This section finds the biaxial strain in the (010) plane that gives GePbSeS (Pmc2_1) a mean nearest-neighbour distance of 2.524 Å, within 0.001 Å. All runs used PET-OMAD-S as implemented in UPET. Only -1.5, -1, -0.5 and 0 % are available as settings for the runs.

At -0.5 %, the result is 2.528 Å. It is known that stretching a crystal usually moves its atoms apart. The result so far was too high, so the next setting was -1.5 %. This gave 2.520 Å. The linear estimate is -1.00 %. The nearest setting we can use is -1 %. It gives 2.524 Å. This meets the target within the tolerance. The search required three runs.